Using GFN1-xTB in tblite 0.8.0, we searched for the share of As replaced by P giving a volume per atom of 22.014 Å³ for GaAlAs2 (Cm), to within 0.040 Å³. The available runs covered 0, 33.3, 50 and 83.3 % and no other settings.

The first run, at 0 %, gave 22.799 Å³. Because the first run, at an extreme setting, already gave a value that was too high, the search could only move in one direction. 50 % came next and gave 22.212 Å³.

The last step went the right way but not far enough, so the next run was at 83.3 %. It gave 22.002 Å³. It was within the tolerance, so the search stopped there. An interpolation between the runs placed exactly 22.014 Å³ at about 81.4 %.